We look for a crystal among 11 crystals with the fcc structure whose Drude plasma energy is 6.646 eV, to within 0.200 eV. Each candidate is calculated in turn with PBE, using SIESTA 5.4.2.

The table below gives the Fermi velocity of the candidates, as obtained in earlier calculations.

| candidate | mean Fermi velocity (×10⁵ m/s) |
|---|---|
| Li | 7.991 |
| La | 4.113 |
| Zr | 4.826 |
| Sn | 14.767 |
| Ti | 3.349 |
| Cu | 11.269 |
| Pb | 13.609 |
| Na | 11.090 |
| Rh | 5.789 |
| Ag | 14.183 |
| Au | 13.651 |

Since earlier results for crystals with the fcc structure show that a higher Fermi velocity mostly goes with a higher Drude plasma energy, the Fermi velocity serves as a guide in this search. A first calculation, for Rh, yields 9.788 eV. Since the value is too high, the next candidate is Ti, with a lower Fermi velocity of 3.349 ×10⁵ m/s. Its result is 5.729 eV. A straight line through the last two results places the target at a Fermi velocity of about 3.900 ×10⁵ m/s. The closest remaining candidate is La (4.113 ×10⁵ m/s), which gives 5.374 eV. Contrary to the rule of thumb, La lies further from the target than before. So the Fermi velocity does not decide alone, and we go on. To bring the value up, we go to a higher Fermi velocity. The candidate Zr, at 4.826 ×10⁵ m/s, gives 6.590 eV. After four runs, Zr gives 6.590 eV and satisfies the target of 6.646 eV.